Calculations with MACE at the MACE-MPA-0 level are used to find the pressure at which Al12NiAgRh2 (I4/mmm) has a mean nearest-neighbour distance of 2.650 Å ± 0.002 Å. No runs are provided outside the set 0, 2, 4, 6 and 8 GPa.

The search starts at 0 GPa, which gives 2.689 Å.

The current value is too high. Since pressure usually brings the atoms closer together, the next setting is 4 GPa, which gives 2.667 Å.

The last two runs, joined by a straight line, give an estimate of 7.1 GPa. At 8 GPa, the nearest setting available, the result is 2.649 Å.

This is within the tolerance, and the search ends.

The following table lists every run described above, in order of execution.

```
pressure (GPa)  mean nearest-neighbour distance (Å)
0                                             2.689
4                                             2.667
8                                             2.649
```